We have 15 point defects in crystals that contain hafnium. We want one whose maximum gap near the Fermi level is 3.56 eV, give or take 0.10 eV. The maximum gap near the Fermi level comes from PBEsol calculations in Quantum ESPRESSO 7.5, one crystal after another. Each candidate's distance to the site's neighbours has been calculated before. The values are listed below.

| candidate | crystal structure | defect | mean distance to neighbours (Å) |
|---|---|---|---|
| ZrHfO4 | Cmmm | Cu-doped, cell of 24 atoms | 1.9885 |
| HfTiO4 | P2_12_12 | Nb-doped, cell of 24 atoms | 2.0077 |
| Sr2ZrHfO6 | I4/m | Ca-doped, cell of 30 atoms | 2.6669 |
| HfGeO4 | Cmmm | Sb-doped, −0.8% biaxial strain in the (010) plane, cell of 24 atoms | 2.0421 |
| Zr2HfTiO8 | I-4 | Ta-doped, cell of 48 atoms | 1.9027 |
| HfSO | P2_13 | Cl-doped, cell of 24 atoms | 2.4320 |
| Hf3TiO8 | P-43m | Cu-doped, cell of 48 atoms | 1.8932 |
| ZrHfSi2S2 | P4mm | Sn-doped, cell of 24 atoms | 2.8272 |
| Sr3HfTi2O9 | P-3m1 | Bi-doped, cell of 30 atoms | 2.1714 |
| Hf4S7O | P1 | 14.3% Cl | 2.6381 |
| Zr3HfO8 | Pmm2 | Nb-doped, cell of 24 atoms | 2.0078 |
| BaSrHf2O6 | Cmmm | 8.33% N | 2.1416 |
| HfO2 | P2_1/c | 12.5% Cu | 2.1326 |
| Ba3Hf2SnO9 | P4/mmm | 11.1% N | 2.1228 |
| ZrHf3O8 | I-42m | Si-doped, cell of 24 atoms | 1.6871 |

In point defects in crystals that contain hafnium, distance to the site's neighbours and maximum gap near the Fermi level mostly move in opposite directions: a larger distance to the site's neighbours goes with a smaller maximum gap near the Fermi level. Earlier results show this, and we use it here.

We calculate Sn-doped ZrHfSi2S2 first. It gives 0.24 eV.

The result is below the target. Next: a crystal with a smaller distance to the site's neighbours, namely Ta-doped Zr2HfTiO8 (1.9027 Å). Result: 3.62 eV.

So this is the crystal we were looking for.